We sought the biaxial strain in the (001) plane at which the band gap of BaSn2PbO6 (I-42m) reaches 1.302 eV to within 0.010 eV, using PBE calculations in Quantum ESPRESSO. Runs are available at -3, -1.5, 0, +1.5 and +3 % and at no other settings.

An initial calculation at 0 % returned 1.179 eV. The value is too low, and one point alone does not indicate the direction of the trend. A second run at -3 % gave 1.323 eV. Since the target falls between the values obtained at -3 % and 0 %, we chose -1.5 %, which lies between them, and obtained 1.266 eV. Although the target of 1.302 eV is bracketed by the results for -3 % and -1.5 %, two neighbouring settings, neither lies within the tolerance, so the search stops without a match. The closest result is 1.323 eV, obtained with -3 %. Interpolating linearly, the target would be reached at roughly -2.4 %.

The runs set out above are listed again below, in the order in which they were completed.

| strain (%) | band gap (eV) |
|---|---|
| 0 | 1.179 |
| -3 | 1.323 |
| -1.5 | 1.266 |